**Films with (10-10) faces: selection by surface energy**

This search looks for a crystal among 12 films with (10-10) faces whose surface energy comes to 1.783 J/m², to within 0.080 J/m². Each is calculated in turn with PBEsol in VASP.

For each candidate, mean nearest-neighbour distance is already known from earlier calculations:

```
candidate,crystal structure,film,mean nearest-neighbour distance (Å)
Sr5Mg(10-10),R32,8.1 Å,3.611
Sc2GaN3(10-10),P-3m1,5.4 Å,1.958
ZrV2N3(10-10),P-3m1,5.2 Å,1.901
Na3Sb(10-10),P6_3/mmc,9.2 Å,2.957
Al2CdPt(10-10),P-3m1,14.2 Å,2.529
CoNi2Si6(10-10),P-3m1,9.8 Å,2.278
AlCu(10-10),R-3m,4.8 Å,2.464
Al2GaB3N6(10-10),P31m,4.3 Å,1.578
TaMoN2(10-10),P-3m1,5.0 Å,2.108
FeNi(10-10),R-3m,5.0 Å,2.415
Mg2Sc(10-10),P6_3/mmc,5.5 Å,3.092
HfMoP(10-10),P-62m,11.9 Å,2.535
```

Among films with (10-10) faces, earlier results link a larger mean nearest-neighbour distance to a lower surface energy in most cases. The search uses this to pick the next candidate. Run 1, ZrV2N3(10-10): 2.260 J/m². This is too high, so a crystal with a larger mean nearest-neighbour distance comes next: CoNi2Si6(10-10), whose mean nearest-neighbour distance is 2.278 Å. It gives 1.815 J/m². Match found after two runs: this is the crystal that was sought.